The strain along [010] under uniaxial stress at which GeSn3O8 (Immm) reaches a desired transverse strain

This search asks which strain along [010] under uniaxial stress gives GeSn3O8 (Immm) a transverse strain of -0.154 %, to within 0.020 %. Each step is a PET-MAD-S 1.6 calculation in UPET 0.3.1. Only the settings -1.5, -0.75, +0.75 and +1.5 % are available for calculation.

A first calculation at -1.5 % yields 0.243 %.
The value so far is too high. Since a crystal that is stretched in one direction usually shrinks across it, the next run moves to -0.75 %, which gives 0.118 %.
Fitting a straight line to the last two runs, we expect the target at about +0.88 %. The run at +0.75 %, the nearest setting, returns -0.114 %.
The last step went the right way but not far enough, so we move on to +1.5 %. It gives -0.220 %.
The target of -0.154 % lies between the results for +0.75 % and +1.5 %, two neighbouring settings, yet neither result falls within the tolerance. The closer one is +0.75 %, with -0.114 %. A straight line between the two results reaches the target at about +1.03 %.

The table that follows brings the runs together in the order in which we performed them.

```
strain (%),transverse strain (%)
-1.5,0.243
-0.75,0.118
0.75,-0.114
1.5,-0.220
```